At which pressure does the lattice parameter b of W2Si3Ge (Imma) come to 9.215 Å, within 0.005 Å? To answer this, PBE calculations are run in VASP 6.6.1 at several settings. Calculations are possible at 0, 1.5, 3 and 6 GPa. Settings in between these values are not covered.

Starting at 0 GPa, the calculation returns 9.229 Å. The next setting follows from the fact that pressure usually shortens the lattice parameters. Since the value so far is too high, the run is made at 1.5 GPa, and the result is 9.205 Å. At this point the search stops with no match. The results for 0 GPa and 1.5 GPa enclose the target of 9.215 Å, but both lie outside the tolerance, and no setting exists between them. The closest result belongs to 1.5 GPa, which gives 9.205 Å. A straight line through the two results meets the target at about 0.9 GPa.